Task: find the biaxial strain in the (110) plane at which the minimum direct gap of SiGe (zinc blende) reaches 1.567 eV, within 0.008 eV. We answer this with LDA calculations in Elk 10.4.9. The structures used here come from an earlier relaxation with PBEsol, which is another method. You can run the calculation at -1.6, -0.8, 0, +0.8 and +1.6 %, but at no other setting.

First we calculate at 0 %. This gives 1.484 eV. This falls short of the target. One point is not enough to choose a direction. At +1.6 % we get 1.066 eV.

The result moved away from the target. So we turn around and run at −0.8 %. The result is 1.551 eV. The result moved toward the target but did not reach it. So we go on to −1.6 % and get 1.570 eV. This is within the tolerance, so the search ends.